## Locating a target change in volume per atom for TiVGe2 (Pmmm) by scanning the pressure

This work finds, by PBEsol calculations with GPAW 26.7.0, the pressure for which the change in volume per atom of TiVGe2 (Pmmm) equals -3.8 % to within 0.1 %. The accessible settings are limited to 1.5, 3, 4.5 and 6 GPa.

A first calculation at 3 GPa returns -2.0 %. This is too high, and one run does not indicate the direction, so a second run at 6 GPa follows. It gives -3.9 %. The result agrees with the target of -3.8 % within the tolerance, and the search is complete. By interpolation, a value of exactly -3.8 % lies at about 5.84 GPa.